## Which of the crystals of three elements has the wanted volume per atom

Which of 13 crystals of three elements has a volume per atom of 19.702 Å³, within 0.800 Å³? The volume per atom is calculated for one candidate at a time, with optB88-vdW in CP2K. For each candidate, the known mean atomic mass is shown in the table.

| candidate | structure | mean atomic mass (u) |
|---|---|---|
| KZnBi | P4/nmm | 104.49 |
| CdSnS2 | P-6m2 | 73.81 |
| SrSnO2 | P4mm | 59.58 |
| AuBiF4 | Cmmm | 80.32 |
| CdSiN2 | P3m1 | 42.13 |
| Hf2PbC | P6_3/mmc | 144.05 |
| ZrPdSn | half-Heusler | 105.45 |
| ScTaS6 | Pm | 52.28 |
| MoSO | P4/nmm | 48.00 |
| Al2GaAs3 | Imm2 | 58.08 |
| NbSiC2 | P-4m2 | 36.25 |
| YAl2N3 | Immm | 30.82 |
| TiWO4 | Cmmm | 49.28 |

We choose candidates using a trend in earlier results for crystals of three elements. In these, the volume per atom is mostly larger when the mean atomic mass is higher.

The search begins with SrSnO2. Its volume per atom is 17.966 Å³.

This is too low, so the next candidate has a higher mean atomic mass: AuBiF4, with 80.32 u. It gives 19.245 Å³.

The value fits the target within the tolerance. The search ends after two runs.